The question here is at which share of P replaced by N the shear modulus of AlGa5As3P3 (Pm) reaches 46.02 GPa, within 0.60 GPa, and calculations with PET-MAD-S 1.6 in UPET are used to answer it. The calculations, however, can be carried out only at the settings 0, 33.3, 66.7 and 100 %, and the answer must therefore be sought among these values.

The first run, at 66.7 %, gives 51.85 GPa. The value is above the target, and a single run leaves open which way to go. A further run is therefore made at 0 %, with the result 44.06 GPa.

The target is now bounded by the results at 0 % and 66.7 %. A run at 33.3 %, which lies between the two, gives 46.07 GPa. With this value inside the tolerance, the search comes to an end.